The task was to find which of 11 crystals of space group Cm that contain arsenic had a Young's modulus of 86 GPa, within 3 GPa. The Young's modulus was calculated with PET-OMAD-S in UPET 0.3.1 for one candidate at a time.

From earlier calculations, the volume per atom of every candidate was already known. These values are listed below.

| candidate | volume per atom (Å³) |
|---|---|
| Al3Ga3As2N4 | 13.911 |
| Al5Ga2As6P | 22.476 |
| AlGaIn4As5P | 25.869 |
| Ga6Sb5As | 27.476 |
| Al4SbAs3 | 24.346 |
| Al6As5P | 22.455 |
| Al2In6Sb7As | 32.212 |
| Al2B4Sb2As3P | 17.688 |
| Al2In4SbAs5 | 27.325 |
| Al3Ga2Sb4As | 27.604 |
| Al2InBi2As | 30.285 |

For crystals of space group Cm that contain arsenic, earlier results had shown that a larger volume per atom mostly went with a lower Young's modulus. The next candidate was chosen with this in mind.

I started with Al3Ga3As2N4, which gave 195 GPa. The value was too high. The next candidate therefore had a larger volume per atom: Al3Ga2Sb4As, with 27.604 Å³, which gave 74 GPa. A linear estimate based on the last two results gave a volume per atom of about 26.246 Å³. The closest remaining candidate, AlGaIn4As5P at 25.869 Å³, gave 75 GPa. To bring the value up, a candidate with a smaller volume per atom was needed. The choice was Al4SbAs3, at 24.346 Å³, and its result was 86 GPa. This identified the crystal that had been sought, so no more candidates were checked.